You wanted to know what share of Li replaced by Cd brings the density of Li (fcc) to 3.0 g/cm³, give or take 0.4 g/cm³. I ran PBE calculations in SIESTA to find out. The calculations can only be run at 0, 25, 50, 75 and 100 %.

A first calculation at 75 % came out at 7.0 g/cm³. Too high, then, though from one point there's no telling which way to go. I therefore did a second run at 50 %, which came out at 5.5 g/cm³.

Fitting a straight line to the last two runs points to about 8 %. The run at 0 %, as close to that as the settings allow, gave 0.6 g/cm³. A straight line through the last two runs reaches the target at about 24 %. The nearest available setting is 25 %, which gave 3.0 g/cm³. That falls within the tolerance, so no further runs were needed.